For AlGa6As5P2 (R3m), find the strain along [0001] under uniaxial stress at which the volume per atom comes to 23.482 Å³ within 0.030 Å³. Each run is a calculation with GFN1-xTB in tblite. At settings other than -2, -1, 0, +1 and +2 %, no runs are possible.

To begin, 0 % is tried, giving 23.228 Å³. The value so far is too low. Since stretching a crystal usually gives it more volume, the next setting is +2 %, which gives 23.497 Å³. Since this lies within the tolerance of the target value, no further runs are needed.